## A search over crystals that contain vanadium for a target shear modulus

Among 16 crystals that contain vanadium, which one has a shear modulus close to 66.48 GPa? We accept anything within 5.00 GPa. Each run is a MACE-MPA-0 calculation in MACE 0.3.16. From earlier calculations, we already know the volume per atom of each candidate. Here they are.

| candidate | structure | volume per atom (Å³) |
|---|---|---|
| ZrTaVSi6 | P2 | 14.523 |
| TaNbVC3 | I4mm | 10.695 |
| V8Au | I4/mmm | 13.810 |
| Ta2V2WC5 | R-3m | 10.181 |
| HfVMn | Imma | 15.206 |
| VCoNiRuSi8 | Cm | 14.093 |
| Ti3VCo8Sn4 | Pm-3m | 13.785 |
| V4Pd5 | I4/mmm | 14.526 |
| VPd3 | Cu3Au type | 14.960 |
| VCu3 | Pmmn | 12.599 |
| TiVGe | I4/mmm | 15.131 |
| V5Mn5Si6 | P31m | 12.451 |
| HfTi2V2N5 | R3m | 9.723 |
| KLaV2O6 | P4/mmm | 12.029 |
| V2GeSnC2 | P3m1 | 15.240 |
| ZrVN2 | P4/mmm | 10.759 |

Here is a rule of thumb for crystals that contain vanadium. When the volume per atom is larger, the shear modulus is mostly lower. Earlier results support this, and we use it to choose.

The search begins with VPd3. Its shear modulus is 93.01 GPa.

Above target. We go to V2GeSnC2, with its larger volume per atom of 15.240 Å³, and get 26.82 GPa.

That is too low. So we want a crystal whose volume per atom is smaller. We take TiVGe, with a volume per atom of 15.131 Å³. It gives 76.82 GPa.

The result is too high, so the next volume per atom should be larger. HfVMn has 15.206 Å³. It gives 65.78 GPa.

That result falls inside the tolerance. The search ends here with this crystal, after four runs.